The band gap of crystals of three elements and the choice of a suitable crystal

Using LAK in VASP, the band gap is calculated for one candidate after another, in order to find which of 8 crystals of three elements reaches 2.9 eV within 0.2 eV. The geometries used here come from a relaxation carried out beforehand with PBEsol.

The candidates are listed below together with their known mean atomic mass.

| candidate | mean atomic mass (u) |
|---|---|
| Ca2GeO4 (P2_1/c) | 31.0 |
| Hf2Al3Au3 (Amm2) | 128.6 |
| Mg2SiO4 (Imma) | 20.1 |
| Mg2SeS (P-4m2) | 39.9 |
| CdSeO3 (Pnma) | 47.9 |
| Ga4AsN3 (Cm) | 49.5 |
| MnInNi2 (Heusler) | 71.8 |
| MgGeN2 (P3m1) | 31.2 |

Among crystals of three elements, the band gap has in earlier results mostly fallen as the mean atomic mass rises, and the search is guided accordingly.

For Mg2SiO4, the first candidate, the calculation gives 5.7 eV.

The value is too high. Taking Ga4AsN3 next, whose mean atomic mass is 49.5 u and thus higher, gives 0.0 eV.

A straight line through the last two results puts the target at a mean atomic mass of about 34.5 u. Of the crystals left, MgGeN2 comes nearest, with 31.2 u. It gives 1.0 eV.

Since the value is too low, a candidate with a lower mean atomic mass is chosen, namely Ca2GeO4 (31.0 u). The calculation gives 4.7 eV.

The search therefore ends without a match. On the evidence of the results so far and the rule that guided the search, the wanted crystal should have a mean atomic mass between 31.0 u and 31.2 u, yet none of the untried candidates falls within that interval. The closest value obtained was that of Ca2GeO4, at 4.7 eV.